**Screening crystals of four elements by formation energy**

The search covers 14 crystals of four elements. The goal is a formation energy of -0.778 eV/atom within 0.090 eV/atom, calculated for each candidate in turn with PBEsol in CP2K. For each candidate we already know the volume per atom from previous calculations, as the table shows.

| candidate | volume per atom (Å³) |
|---|---|
| TiWSi2Ge2 (F222) | 14.7 |
| HfSi4GeN8 (Pm) | 11.8 |
| YScNb2O8 (I-4) | 11.5 |
| HfSi2SnO8 (Pmmm) | 10.2 |
| Ca2TaSbO6 (I4/m) | 13.7 |
| Mg2GeSnSe6 (R3) | 24.2 |
| La2PdPtSi4 (Amm2) | 19.7 |
| TaVSb2O10 (Amm2) | 16.2 |
| CdCu2GeSe4 (I-42m) | 23.2 |
| LiMg2Sc3In2 (P-4m2) | 21.3 |
| ZrSi2SnC2 (Imm2) | 15.7 |
| Al2CuAuS4 (I-4) | 19.3 |
| Sr3CdSiGe4 (Cm) | 25.3 |
| ZrTi2Pb3O9 (Cm) | 13.2 |

For crystals of four elements, previous calculations show that volume per atom and formation energy mostly rise together. A larger volume per atom thus points to a higher formation energy, and we choose accordingly. Mg2GeSnSe6 comes first, with a formation energy of -0.517 eV/atom. To bring the value down, you take CdCu2GeSe4, with a smaller volume per atom (23.2 Å³), and obtain -0.296 eV/atom. With CdCu2GeSe4, the value moves the wrong way. The volume per atom does not tell the whole story, so you keep searching. To bring the value down, you take LiMg2Sc3In2, with a smaller volume per atom (21.3 Å³), and obtain -0.304 eV/atom. Since the value exceeds the target, Al2CuAuS4 comes next, with a smaller volume per atom of 19.3 Å³. It gives -0.735 eV/atom. The value is close enough to -0.778 eV/atom, so this crystal is the answer.